**A search among strontium-doped crystals for a prescribed substitution energy**

The target is a substitution energy of 2.93 eV ± 0.10 eV. Among 11 strontium-doped crystals, candidates are calculated one by one using PET-MAD-S 1.6 (UPET). From earlier calculations, the candidates have the following changes in volume per atom:

```
candidate   crystal structure                      defect  change in volume (%)
BaPtSi3                  I4mm  Sr-doped, cell of 25 atoms                  -1.2
CaAl2Ni3               P6/mmm  Sr-doped, cell of 36 atoms                   1.0
Rb2KAu3Sb2               R-3m  Sr-doped, cell of 32 atoms                  -1.4
CsRbPtI6                F-43m  Sr-doped, cell of 36 atoms                  -0.5
NaMo3Se3               P6_3/m  Sr-doped, cell of 28 atoms                   0.8
LaZnSbS                P4/nmm  Sr-doped, cell of 32 atoms                   1.0
LaP                 rock salt  Sr-doped, cell of 32 atoms                   0.4
LaPd2Sb2               P4/nmm  Sr-doped, cell of 30 atoms                   0.3
MoP                   WC type  Sr-doped, cell of 36 atoms                   3.5
La2CuSi3                P-6m2  Sr-doped, cell of 24 atoms                   0.7
LaB6                    Pm-3m  Sr-doped, cell of 28 atoms                   0.4
```

Among strontium-doped crystals, previous calculations indicate that those with a larger change in volume per atom mostly have a higher substitution energy, which is used to select the next candidate. The search starts with Sr-doped CsRbPtI6: -1.57 eV. The last value lies below the target. Moving to a larger change in volume per atom, Sr-doped MoP (3.5 %) is calculated, and 2.91 eV is obtained. The crystal therefore matches the target of 2.93 eV within tolerance, after two runs.